# Matching a required minimum direct gap within a set of crystals that contain phosphorus

Calculations with evGW@r2SCAN in VASP were run one candidate at a time to find which of 8 crystals that contain phosphorus gives a minimum direct gap of 2.44 eV within 0.05 eV. The structures were not relaxed in these runs. They had been relaxed earlier with HSE06.

For all candidates, the mean atomic mass was available beforehand, as listed below.

| candidate | mean atomic mass (u) |
|---|---|
| ZnSnAsP (I2_12_12_1) | 72.50 |
| Al3GaP4 (Amm2) | 34.32 |
| Cd2Sn2AsP3 (C2) | 78.76 |
| Al3InP4 (Amm2) | 39.96 |
| Cd2Si2AsP3 (C2) | 56.10 |
| Cd2Ge2AsP3 (C2) | 67.24 |
| Al3BP4 (Amm2) | 26.96 |
| Ba3ZnP2O (P4/mmm) | 79.33 |

For crystals that contain phosphorus, earlier results indicated that the minimum direct gap was mostly smaller where the mean atomic mass was higher. The search made use of this.

1. Run one was done for Cd2Si2AsP3 and gave 1.86 eV.
2. To bring the value up, a lower mean atomic mass was needed. Al3GaP4, at 34.32 u, was calculated and returned 2.56 eV.
3. The last two results, joined by a straight line, indicated a mean atomic mass of roughly 38.05 u. The next candidate was Al3InP4 (39.96 u), giving 2.41 eV.

This crystal fulfilled the target, 2.44 eV, and the search ended after three runs.